Question: which of 16 crystals that contain selenium has a band gap of 0.572 eV, within 0.080 eV? We calculate the band gap with r2SCAN+D3(BJ) in GPAW, one candidate at a time. The geometries come from an earlier relaxation with PBEsol, not from the method used for the values.

The mean atomic mass of every candidate is already known:

| candidate | structure | mean atomic mass (u) |
|---|---|---|
| Mg2Zn2Te3Se | Pm | 80 |
| TeSe | P4/mmm | 103 |
| Be3Cd3Se5S | P3m1 | 66 |
| Na2Li2SeO | R-3m | 26 |
| Mg2ZnHgTe3Se | Pm | 97 |
| GaCuSe2 | I-42d | 73 |
| Zn2SeS | R3m | 60 |
| Zn2Hg2SeS3 | P3m1 | 88 |
| Cd3HgTe2SeS | P3m1 | 113 |
| Cd3TeSe2 | P-3m1 | 104 |
| Hg5TeSe4 | Imm2 | 145 |
| MgPbSeC | R3m | 81 |
| MgSnSeS | R3m | 64 |
| SnSe2 | rutile | 92 |
| Hg3SeS2 | I-4m2 | 124 |
| ZnSe | zinc blende | 72 |

For crystals that contain selenium, earlier results point one way: a higher mean atomic mass mostly comes with a smaller band gap. The choice of candidate follows this.

Starting with MgPbSeC, we get a band gap of 0.000 eV. Too low. So next a crystal with a lower mean atomic mass: MgSnSeS, whose mean atomic mass is 64 u. It gives 0.648 eV. That fits, so the search stops with this crystal after two runs.